Target: a volume per atom of 16.18 Å³ for Zr2HfNiSi4 (Pm), within 0.02 Å³. Setting: biaxial strain in the (010) plane. Method: MACE-MPA-0 in MACE 0.3.16. Runs can be done only at -2.25, -1.5, -0.75 and 0 %, and at no other settings.

Run one is at 0 % and comes out at 16.32 Å³. The current value is too high. It is known that stretching a crystal usually gives it more volume, so -1.5 % is the sensible next setting. It gives 16.05 Å³. A straight line through the last two runs reaches the target at about -0.78 %. The nearest available setting is -0.75 %, which gives 16.18 Å³. Close enough to 16.18 Å³, so no further runs are needed.